At what strain along [0001] under uniaxial stress does Li3AlH6 (R-3) reach a minimum direct gap of 4.94 eV, within 0.01 eV? Calculations with HSE06@PBE in GPAW can answer that, as follows. For the structures themselves, a relaxation with PBEsol was done first, and these calculations start from it. Only the following settings can be run: 0, +1, +2 and +3 %.

A first run at +3 % comes out at 4.82 eV. The first run used a setting at one end of the range, and its value came out too low. That leaves only the settings on one side, so the next run uses +1 %. It gives 4.90 eV.

A straight line through the last two runs reaches the target at about 0.0 %. The nearest available setting is 0 %, which gives 4.94 eV. That counts as a match for the target, and the search is finished after three runs.